**Target volume per atom for Y2C3N6 (C2/m): search over biaxial strain in the (001) plane**

At which biaxial strain in the (001) plane does the volume per atom of Y2C3N6 (C2/m) come to 12.531 Å³, within 0.050 Å³? Calculations with r2SCAN in the unnamed code are used to answer this. Runs can be performed at -2.4, -1.2, 0, +1.2 and +2.4 %, and at no other setting.

The search starts at 0 %, with a result of 12.750 Å³. It is known that stretching a crystal usually gives it more volume. As the value was too high, the search moved to -1.2 %, and the result was 12.499 Å³. This is within the tolerance, and the search was stopped after two runs.